## Finding the biaxial strain in the (001) plane that gives SnSiO4 (P2_1/c) a wanted strain normal to the plane

Using r2SCAN in VASP, the strain normal to the plane of SnSiO4 (P2_1/c) is calculated at several values of the biaxial strain in the (001) plane until it comes to -1.447 %, within 0.200 %. The available settings are -2.4, -1.2, +1.2 and +2.4 %. Runs at other values are not possible.

Starting at -1.2 %, the value comes out as 0.789 %.

The value so far is too high. Since a crystal that is stretched in a plane usually gets thinner across it, the next setting should lie on the side that corrects this, so the next run uses +2.4 %. It gives -1.404 %.

That is close enough to the target -1.447 %, and the search ends after two runs.